# A search over strain along [111] under uniaxial stress for a chosen mean nearest-neighbour distance of MgS (zinc blende)

To find the strain along [111] under uniaxial stress at which MgS (zinc blende) had a mean nearest-neighbour distance of 2.4362 Å, within 0.0004 Å, a series of PBE+D3(BJ) calculations was run in VASP. Runs could be performed only at -0.75, 0, +0.75 and +1.5 %.

The search began at +1.5 %, which gave 2.4381 Å.

Because stretching a crystal usually moves its atoms apart, and the value obtained so far was too high, the appropriate next setting was +0.75 %. It gave 2.4364 Å. This met the target within the tolerance, which concluded the search.